For Sc2InN3 (P-3m1), the pressure is varied until the birefringence comes within 0.001 of -0.054, with each setting calculated in Quantum ESPRESSO 7.5 at the PBE level. No setting other than 0, 1.5, 3 and 4.5 GPa can be used in a run.

The initial setting is 1.5 GPa, for which the calculation gives -0.049.
The result is too high, and one run does not show which way the setting should be changed. A second run is therefore made at 4.5 GPa, giving -0.054.
The search therefore ends, the target of -0.054 having been reached within the tolerance after two runs.